## Strain along [1-100] under uniaxial stress as a handle on the band gap of SiC (R3m)

At which strain along [1-100] under uniaxial stress does the band gap of SiC (R3m) come to 1.93 eV, within 0.01 eV? Calculations with GFN1-xTB in tblite answer this. Structures were not relaxed with the method used here but earlier, with PBEsol. The settings that can be run are -3, -2, -1 and 0 %, and nothing in between.

The search begins at -1 %, which gives 2.10 eV. With the result above the target and only one run done, the direction is unclear. A run at -2 % gives 2.02 eV. Next, a linear estimate from the last two runs gives about -3.1 %, so the run is made at -3 %. It gives 1.93 eV. Since this is within the tolerance, no further runs are needed. In total the search took three runs.